We look for the share of Na replaced by Li at which the band gap of Na2O (antifluorite) reaches 2.1 eV within 0.1 eV, and answer this with LDA calculations in Quantum ESPRESSO. The available settings are 0, 25, 50, 87.5 and 100 %, and no others.

We start at 87.5 % and obtain 4.9 eV. The result exceeds the target, but one run alone does not indicate the direction. A second run at 50 % gives 3.3 eV.

A linear estimate from the last two runs places the target near 22 %. We run at 25 %, the closest setting available, and obtain 2.6 eV. The last two runs, joined by a straight line, point to about 7 %. At 0 %, the nearest available setting, the result is 2.2 eV. This is close enough to the target of 2.1 eV, which ends the search after four runs.